### Finding the biaxial strain in the (001) plane that gives TaNbAl2O8 (Cm) a chosen band gap

We want to find the biaxial strain in the (001) plane at which TaNbAl2O8 (Cm) has a band gap of 3.557 eV, give or take 0.004 eV. To do so, we run calculations with PBE in SIESTA 5.4.2. These calculations start from structures that had already been relaxed, using PBEsol rather than the method applied here. Only the following settings can be computed: 0, +1.2, +2.4 and +3.6 %.

The first run, at +3.6 %, gives 3.527 eV. The first run already used a setting at one end of the available range, and its result came out too low. That leaves only settings on one side to try, so the next run uses +2.4 %. It gives 3.558 eV. This result is within the tolerance, which brings the search to an end.